Finding the share of Ge replaced by Si for a target transverse speed of sound in HfMn3Fe3Ge6 (P2)

At which share of Ge replaced by Si does the transverse speed of sound of HfMn3Fe3Ge6 (P2) come to 3.172 km/s, within 0.040 km/s? This is answered with calculations in UPET, using PET-OMat-S. Calculations are available only at 16.7, 66.7, 83.3 and 100 %.

The first run is at 66.7 %. It gives 3.627 km/s. This value is too high. One run does not show which way to go. A second run is therefore made at 100 %. It gives 3.995 km/s. A straight line through the last two runs reaches the target at about 26 %. The nearest available setting is 16.7 %. It gives 3.199 km/s. This is within the tolerance of the target. The search stops here.